Objective: identify which of 12 crystals that contain nickel has a mean nearest-neighbour distance of 1.9323 Å, within 0.0200 Å. The mean nearest-neighbour distance is calculated with SevenNet-l3i5 in SevenNet 0.13.0, one candidate at a time. The candidates and their known mean atomic mass values are as follows.

```
candidate	mean atomic mass (u)
Al8Ni6CuPt (Pmmm)	51.7
Ni2WSn (Heusler)	105.0
Ni6BiSb5 (R32)	97.5
Ni3CuSn2 (P6/mmm)	79.5
TiNiSi4 (Amm2)	36.5
Ni2SbPS2 (P2_1)	55.7
Co2NiRuSi8 (P2/m)	41.9
Ti4Ni3P8 (P-4m2)	41.0
LiNiIO6 (P312)	32.1
NiRuSiGe (Pmn2_1)	65.1
Ni8Si7Ge (Pm)	46.2
La2NiSiO6 (P-1)	46.1
```

For crystals that contain nickel, earlier results show that those with a higher mean atomic mass mostly have a larger mean nearest-neighbour distance. The next candidate is chosen on this basis.

The search starts with Ni3CuSn2, which gives 2.5909 Å. The last value is too high. Moving to a lower mean atomic mass, the next candidate is LiNiIO6, with 32.1 u. It gives 1.9433 Å. This crystal meets the target of 1.9323 Å within tolerance. The search ends after two runs.